### The pressure at which Si2GeSnO8 (Imm2) reaches the wanted volume per atom

In this part we want to find the pressure at which the volume per atom of Si2GeSnO8 (Imm2) reaches 9.35 Å³, within 0.03 Å³. To answer this we ran calculations with SevenNet-0 in SevenNet. The runs were limited to 0, 5, 10 and 15 GPa, so no other settings were available to us.

The run at 0 GPa comes out at 9.56 Å³.

Since pressure lowers the volume per atom and our value was too high, it made sense to try 10 GPa next. That run gave 9.14 Å³.

A straight line through the last two runs reaches the target at about 5.0 GPa. The nearest setting we can use is 5 GPa, and it gives 9.34 Å³.

We stopped here, since this result is within the tolerance. In total the search took three runs.